The task is to find the biaxial strain in the (100) plane at which the volume per atom of Cd4TeSeS2 (Amm2) reaches 27.74 Å³, within 0.04 Å³, using LDA calculations in CP2K 2026.2. The available settings were limited to -1.6, -0.8, 0, +0.8 and +1.6 %.

At −0.8 %, the first run yields 27.08 Å³. The value so far is too low. Since stretching a crystal usually gives it more volume, the next setting is 0 %, which gives 27.30 Å³. Linear estimation from the last two runs gives about +1.60 %. At +1.6 %, the closest setting available, the result is 27.74 Å³. Here the target of 27.74 Å³ is met within the tolerance, after three runs in total.